Among 8 crystals of space group P-3m1 that contain iodine, one with a minimum direct gap of 0.947 eV to within 0.030 eV was sought. Candidates were calculated one at a time with r2SCAN in VASP 6.6.1.

The formation energy of each candidate, known from earlier calculations, is listed in the following table.

```
candidate  formation energy (eV/atom)
Na2AgI3                       -1.1872
K2AgI3                        -1.3101
CsRbI2                        -1.8482
Sc3C2I                        -0.9233
KTlI2                         -1.3303
Rb2AgI3                       -1.3090
Li6I3N                        -1.0604
KAgI2                         -1.0634
```

Since, for crystals of space group P-3m1 that contain iodine, a higher formation energy has mostly been found together with a smaller minimum direct gap, this trend served as a guide for the choice. Calculation starts with Na2AgI3, which gives 3.134 eV. Too high. A crystal with a higher formation energy is chosen, Sc3C2I (-0.9233 eV/atom), and gives 0.950 eV. Because this result lies within the tolerance, this crystal is the one sought, identified after two runs.